The question was at which share of S replaced by Se the band gap of AgGaS2 (I-42d) reaches 0.80 eV, to within 0.04 eV. I've tried to answer it with PBEsol calculations in VASP. The calculations can only be run at 0, 25, 50, 75 and 100 %.

A first calculation at 50 % came out at 0.64 eV.

Since the result is below the target and one run says nothing about the direction, I ran a second calculation at 25 %, which came to 0.77 eV. That falls within the tolerance, so no further runs were needed.